### Screening of crystals that contain phosphorus by maximum zone-centre phonon frequency without LO shift

The search covers 14 crystals that contain phosphorus and seeks a maximum zone-centre phonon frequency without LO shift of 264 cm⁻¹, within 20 cm⁻¹. The maximum zone-centre phonon frequency without LO shift of each candidate is calculated separately with PBE+D3(BJ) in CP2K.

Each candidate's mean atomic mass is known in advance and appears in the following table.

| candidate | structure | mean atomic mass (u) |
|---|---|---|
| Al2AsP | Pmn2_1 | 40 |
| Al2PN | Pmn2_1 | 25 |
| In4SbAsP2 | P-4m2 | 90 |
| GaBP2 | P-4m2 | 36 |
| In2TlP3 | P3m1 | 88 |
| Al4Sb2AsP | Cm | 57 |
| In3Sb2P | I-4m2 | 103 |
| In2AsP | R3m | 84 |
| B2PN | P-4m2 | 17 |
| ZnHgPI | P3m1 | 106 |
| Al2AsP | P3m1 | 40 |
| Ga2AsP | R3m | 61 |
| AlInSbP | P3m1 | 74 |
| CdSnBiP | R3m | 118 |

Among crystals that contain phosphorus, a higher mean atomic mass mostly goes with a smaller value of maximum zone-centre phonon frequency without LO shift, according to earlier results. The search makes use of this. The calculation for Ga2AsP, taken first, yields 356 cm⁻¹. Too high a value calls for a higher mean atomic mass, so AlInSbP (74 u) follows. It gives 409 cm⁻¹. The value for AlInSbP departs from the expected trend and moves away from the target. This shows that the mean atomic mass is not the sole influence. The search continues. Because the result is too high, In3Sb2P is calculated next. Its mean atomic mass of 103 u is higher, and it yields 272 cm⁻¹. This crystal matches the target 264 cm⁻¹, so the search stops here after three runs.